Let us find the strain along [100] under uniaxial stress at which HfTiSi4 (Amm2) reaches a mean nearest-neighbour distance of 2.5255 Å, to within 0.0010 Å. We try settings one at a time, calculating each with GPAW 26.7.0 at the PBEsol level. Keep in mind that results can be obtained for -1.5, -0.75, 0, +0.75 and +1.5 % only, so those are the settings we can check.

Run one is at −1.5 % and yields 2.5131 Å. The current value is too low, and stretching a crystal usually moves its atoms apart. Both together point to −0.75 % as the next setting. Running it gives 2.5189 Å.

Drawing a straight line through the last two points, we expect the target near +0.10 %. We run the closest setting, 0 %, and get 2.5250 Å. We are within the tolerance now, and the search stops.